The target here is a uniaxial stress of 0.920 GPa for Ti3Ga (P6_3/mmc), accepted within 0.200 GPa. Runs at different values of the strain along [11-20] under uniaxial stress are calculated with PET-MAD-S 1.6+D3(BJ) in UPET until one meets it. Calculations are possible at -1.5, -0.75, +0.75 and +1.5 %. Settings in between these values are not covered.

At +1.5 %, the first calculation gives 1.816 GPa. So far the value is too high. It is known that more stretching needs more tensile stress, and this points to +0.75 % as the next setting. The run there returns 0.861 GPa.

The search is complete after two runs, because this value is within the tolerance. An interpolation between the runs puts the point of exactly 0.920 GPa at about +0.796 %.